At what biaxial strain in the (001) plane does Ti2WMoSi4 (Pm) have a mean nearest-neighbour distance of 2.5581 Å, within 0.0020 Å? This is determined by calculation, using PBE in VASP. Only the settings 0, +1, +2 and +3 % are available for calculation.

The initial run was made at 0 % and gave 2.5288 Å. The value so far is too low. Since stretching a crystal usually moves its atoms apart, the next setting is +1 %, on the side this indicates. It gives 2.5440 Å. The last two runs, joined by a straight line, point to about +1.9 %. The run at +2 %, the nearest available, gives 2.5579 Å. This meets the target of 2.5581 Å within tolerance. The search is complete after three runs.